Search over shear strain between [010] and [100] for Ti2NbVS8 (Pmmm). Goal: mean nearest-neighbour distance 2.3622 Å ± 0.0004 Å. Each run uses PBE in Quantum ESPRESSO 7.5. Runs are available only at 0, +1.5, +3 and +4.5 %.

The search begins at 0 %, with a result of 2.3712 Å. Run one sat at the edge of the available settings and came out too high. With one side left to search, +3 % is next. Result: 2.3652 Å.

By a linear estimate the target lies at about +4.5 %. The next run is at the nearest available setting, +4.5 %: 2.3623 Å. This is within tolerance. The search ends.